Which of the crystals of two elements has the band gap we want

Let's search 12 crystals of two elements for one whose band gap comes to 1.0 eV, within 0.2 eV, calculating one candidate at a time with HSE06 in VASP. Before any of these calculations, the crystal structures had been relaxed with LDA, which is another method.

Each candidate comes with a known mean atomic mass:

```
candidate             mean atomic mass (u)
MnSe (rock salt)                     66.95
TiO2 (P4_2/nmc)                      26.62
Bi2O3 (Pn-3m)                        93.19
Si5Sn (C2/m)                         43.19
ZnO (zinc blende)                    40.69
Ag2Se (antifluorite)                 98.24
GaN (wurtzite)                       41.87
Al4Ge (R-3m)                         36.11
CeO2 (I4_1/amd)                      57.37
CdO (zinc blende)                    64.20
TiO2 (Pnma)                          26.62
SiSn (Imm2)                          73.40
```

Because earlier results for crystals of two elements show a higher mean atomic mass mostly paired with a smaller band gap, the mean atomic mass guides which candidate to try.

Our first calculation is for SiSn, which comes to 0.3 eV. Below the target. Next is CdO, whose mean atomic mass is lower at 64.20 u, giving 1.0 eV. So the search is over, since this crystal is the one being looked for.